The question is which of 10 crystals of space group P6/mmm has a density of states near the Fermi level of 0.50 states/eV per atom, to within 0.02 states/eV per atom. We answer it with PBEsol calculations in PySCF, one candidate at a time. We use crystal structures that were previously relaxed with r2SCAN. We list the known mean atomic mass of all candidates below.

```json
[
  {"candidate": "BaPt5", "mean atomic mass (u)": 185.46},
  {"candidate": "SiSb", "mean atomic mass (u)": 74.92},
  {"candidate": "LuB2", "mean atomic mass (u)": 65.53},
  {"candidate": "RhPb", "mean atomic mass (u)": 155.06},
  {"candidate": "HfB2", "mean atomic mass (u)": 66.70},
  {"candidate": "SnSb", "mean atomic mass (u)": 120.23},
  {"candidate": "PbSb", "mean atomic mass (u)": 164.48},
  {"candidate": "GaSb", "mean atomic mass (u)": 95.74},
  {"candidate": "WSi2", "mean atomic mass (u)": 80.00},
  {"candidate": "AlB2", "mean atomic mass (u)": 16.20}
]
```

In earlier results for crystals of space group P6/mmm, the density of states near the Fermi level is mostly higher where the mean atomic mass is higher. This guides which candidate we examine next.

Starting with LuB2, we find a density of states near the Fermi level of 0.29 states/eV per atom. To bring the value up, we select SnSb, whose mean atomic mass of 120.23 u is higher, and obtain 0.50 states/eV per atom. This crystal is the one sought, and the search ends.